Here 9 crystals that contain carbon are searched for a density of states near the Fermi level of 0.38 states/eV per atom, within 0.01 states/eV per atom, with one candidate at a time calculated by optB88-vdW in VASP 6.6.1. Structural relaxation preceded these calculations and was done with LDA. The following table gives the known mean atomic mass of each candidate.

| candidate | mean atomic mass (u) |
|---|---|
| Nb3Ge2Sn2C3 (R3m) | 69.7 |
| Ge2Sn2Pb3C3 (R3m) | 104.0 |
| SiSn2C (R3m) | 69.4 |
| SnGeSiC (P3m1) | 57.9 |
| Si3Ge2Sn2C3 (R3m) | 50.3 |
| HfSiSnC (P3m1) | 84.3 |
| SiGe2C (R3m) | 46.3 |
| Hf3Ge2Sn2C3 (R3m) | 95.4 |
| SiPb2C (R3m) | 113.6 |

Since earlier results for crystals that contain carbon show a higher mean atomic mass mostly going with a higher density of states near the Fermi level, the candidates are chosen accordingly. The first candidate is SiGe2C, and its density of states near the Fermi level comes out as 0.13 states/eV per atom. Too low a result calls for a higher mean atomic mass, and HfSiSnC, with 84.3 u, gives 0.38 states/eV per atom. The crystal thus meets the target within the tolerance, and the search ended.